## Reaching a target volume per atom in Ni2AsI (R3m) by varying the pressure

The aim is to find the pressure at which the volume per atom of Ni2AsI (R3m) reaches 19.38 Å³, within 0.03 Å³. Calculations with r2SCAN+rVV10 in VASP are used to answer this. Runs can be performed at 0, 0.5, 1 and 1.5 GPa, and at no settings in between.

A first calculation at 0 GPa returns 20.06 Å³. At this point the result is too high. It is known that pressure lowers the volume per atom. This points the search toward 0.5 GPa, where the value is 19.80 Å³. A linear estimate from the last two results places the target near 1.31 GPa, so the next run is at 1.5 GPa, the closest available setting. It yields 19.37 Å³. The value is close enough to the target, and the search ends after three runs.

Each run mentioned above appears in the table that follows, in the order in which it was performed.

\begin{tabular}{lr}
\hline
pressure (GPa) & volume per atom (Å³) \\
\hline
0 & 20.06 \\
0.5 & 19.80 \\
1.5 & 19.37 \\
\hline
\end{tabular}